# Screening crystals that contain platinum by volume per atom

Among 12 crystals that contain platinum, the aim was a volume per atom of 11.67 Å³ to within 0.30 Å³. Each candidate was calculated in turn with PBEsol in VASP.

The mean atomic mass was already known for each candidate and is listed below.

\begin{tabular}{lrr}
\hline
candidate & structure & mean atomic mass (u) \\
\hline
Ti4PdPt3Sn4 & P-43m & 113.16 \\
ZrHfPt4 & F-43m & 175.01 \\
Ti4Ni3PtGe4 & P-43m & 71.10 \\
MnCoNi3Pt3 & P-4m2 & 109.40 \\
PdPtGe & P-62m & 124.71 \\
Fe7Pt & Cmmm & 73.25 \\
YPt2 & cubic Laves & 159.69 \\
Zr2NiPtSi4 & Cmc2\_1 & 68.57 \\
AgPt & Pmmn & 151.48 \\
PdPtTeSe & Pmm2 & 127.02 \\
MnPtGe & P6\_3/mmc & 107.55 \\
Au4Pt & Im-3m & 196.59 \\
\hline
\end{tabular}

Among crystals that contain platinum, earlier results had shown that the volume per atom was mostly larger where the mean atomic mass was higher. We used this to pick candidates. We started with MnPtGe, which gave 14.46 Å³. This was too high, so the next candidate had a lower mean atomic mass: Fe7Pt, at 73.25 u. It gave 11.84 Å³. With this result the crystal was identified, and the search was complete.